Among 10 crystals of three elements, one with an effective hole mass of 0.406 mₑ is sought. The tolerance is 0.040 mₑ. Calculations run one by one with VASP and PBEsol.

The table below lists one value per candidate. That value is the minimum direct gap, taken from earlier calculations.

```
candidate         structure  minimum direct gap (eV)
LiAg3O2                Ibam                    0.820
HfSnO3                 P4mm                    1.994
ScAlO3     cubic perovskite                    2.258
Au4PF                 P-43m                    0.402
Al2InP3                Imm2                    1.547
Ga3As2P                  Cc                    0.875
Ga5In3N8                 Pm                    0.761
TiSi2C3              Cmc2_1                    0.998
Li2SO4                 Cmcm                    6.471
TaCoSn         half-Heusler                    1.482
```

The choice of candidate follows a rule for crystals of three elements. In earlier results, a larger minimum direct gap mostly came with a larger effective hole mass.

The first candidate is ScAlO3. Its effective hole mass comes out as 0.629 mₑ.

The value is too high. The search moves to a smaller minimum direct gap. For Al2InP3, with 1.547 eV, the result is 0.320 mₑ.

The last two results, joined by a straight line, suggest a minimum direct gap of about 1.745 eV. Among those left, HfSnO3 (1.994 eV) is closest, and it gives 0.500 mₑ.

No match was found. For the wanted crystal, the minimum direct gap should lie between 1.547 eV and 1.994 eV. This follows from the results so far and from the rule that guided the search. No candidate left untried falls between these values. The result nearest to this range was that of Al2InP3, at 0.320 mₑ.